Selecting one of the crystals that contain sodium by its formation energy

The search covers 12 crystals that contain sodium. The goal is a formation energy within 0.0900 eV/atom of −0.7535 eV/atom, computed with PBE in VASP for one candidate after another. Each candidate's mean nearest-neighbour distance is already available from earlier calculations, as shown here.

```
candidate           structure  mean nearest-neighbour distance (Å)
Na2CuGe2O6             P2_1/c                                 1.87
K3NaPb8                  P3m1                                 3.53
NaAg4Cl5                 C2/m                                 2.80
Na3Cu3AsN                Pmmm                                 2.24
NaLi2C3N3O3                Cm                                 1.46
Na2Ti3Cl8                R-3m                                 2.58
NaTaO3       cubic perovskite                                 2.16
NaRu2BiO6                Cmm2                                 2.04
NaZrTiBiO6                 Cm                                 1.98
Na6SiTe                 P-6m2                                 2.95
Na3AsH6O7                  R3                                 1.45
Na2CuAgI4               P-42m                                 2.79
```

Among crystals that contain sodium, a larger mean nearest-neighbour distance has mostly gone with a higher formation energy in earlier results, and the search uses this.

NaZrTiBiO6 is calculated first and gives −2.4725 eV/atom.

Since the value falls short of the target, we pick Na6SiTe, with a larger mean nearest-neighbour distance of 2.95 Å. Its result is −0.2626 eV/atom.

By a linear estimate, the target corresponds to a mean nearest-neighbour distance of about 2.73 Å. The next candidate is Na2CuAgI4, nearest at 2.79 Å, which gives −0.7985 eV/atom.

The result meets the target, so this crystal ends the search.